We want to find, among 12 indium vacancies, a crystal with a defect formation energy of 2.69 eV, allowing 0.20 eV either way. The defect formation energy is calculated for one candidate after another with MACE-MPA-0 in MACE 0.3.16. From earlier calculations, we already know the outward shift of the neighbours of each candidate. They are listed here.

| candidate | crystal structure | defect | mean outward shift of neighbours (Å) |
|---|---|---|---|
| AlIn5Sb6 | Pmm2 | In vacancy (site 2 of 3), cell of 23 atoms | -0.37 |
| In2CdSe4 | P-42m | In vacancy, cell of 27 atoms | -0.76 |
| InAlSb2 | P3m1 | In vacancy (site 1 of 3), cell of 35 atoms | -0.40 |
| InPt6Sb | P4/mmm | In vacancy, cell of 31 atoms | -0.07 |
| In3AsPN | Imm2 | In vacancy (next to 2 N and 2 P), cell of 29 atoms | 0.09 |
| Ga2In2AsP3 | R3m | In vacancy (next to 1 As and 3 P), cell of 31 atoms | -0.28 |
| InAlN2 | I-42d | In vacancy, cell of 31 atoms | 0.17 |
| GaInCu2S4 | I-4 | In vacancy, cell of 31 atoms | -0.11 |
| AlIn3As4 | R3m | In vacancy (site 3 of 3), cell of 31 atoms | -0.34 |
| InNi3Bi | P-6m2 | In vacancy, cell of 29 atoms | 0.07 |
| GaInSbAs | P3m1 | In vacancy, cell of 35 atoms | -0.28 |
| GaInCuO4 | R3m | In vacancy, cell of 27 atoms | 0.23 |

Among indium vacancies, earlier results show that the defect formation energy is mostly higher when the outward shift of the neighbours is larger. This guides our choice of candidate.

Starting with the In vacancy in InAlN2, we get a defect formation energy of 5.41 eV. To bring the value down toward the target, we try the In vacancy in AlIn5Sb6, with a smaller outward shift of the neighbours of -0.37 Å. The result is 1.40 eV. We are below the target, so we go to the In vacancy in InPt6Sb, whose outward shift of the neighbours of -0.07 Å is larger. This gives 2.31 eV. A linear estimate from the last two results suggests an outward shift of the neighbours of about 0.06 Å. Among the crystals still left, the In vacancy in InNi3Bi is nearest, at 0.07 Å. Its result is 2.50 eV. This is within the tolerance of the target, so this crystal is the one we were looking for.